# Crystals of space group P6_3/mmc screened for a target elastic constant C44

Calculations with HSE06 (unnamed code) were run on one candidate after the other to find which of 14 crystals of space group P6_3/mmc has an elastic constant C44 of 188.30 GPa, with a tolerance of 5.00 GPa.

The formation energy of each candidate, known from earlier calculations, is listed in the following table.

| candidate | formation energy (eV/atom) |
|---|---|
| Al3Rh | -0.803 |
| Ta2Al3Ni | -0.546 |
| SrIrAs | -0.741 |
| CdWN2 | -0.029 |
| YTaN2 | -1.560 |
| LuTaN2 | -1.612 |
| Ta2Al3Rh | -0.683 |
| ZnWN2 | -0.315 |
| Ti2In | -0.150 |
| Nb2Al3Ni | -0.591 |
| Ta2Al3Ir | -0.687 |
| MgWN2 | -0.952 |
| Al3Co | -0.306 |
| Ta2Al3Pt | -0.743 |

The choice of candidates was guided by earlier results for crystals of space group P6_3/mmc, in which those with a higher formation energy mostly show a lower elastic constant C44.

For Ta2Al3Rh, the first candidate, the result is 124.24 GPa.

Below target. Next is MgWN2, chosen for its lower formation energy (-0.952 eV/atom), with the result 186.93 GPa.

Because this result lies within the tolerance, this crystal is the one sought, identified after two runs.